For AlGaIn2Sb4 (Pmm2), we search for the strain along [010] under uniaxial stress that gives a transverse strain of 0.9 % within 0.1 %, using PBEsol in VASP. The data set contains runs at -3, -1.5, +1.5 and +3 % only.

Starting at −1.5 %, the calculation gives 0.4 %. The value so far is too low. Since a crystal that is stretched in one direction usually shrinks across it, the search moves to −3 %, which gives 0.9 %. The target, 0.9 %, is reached within the tolerance, and the search stops.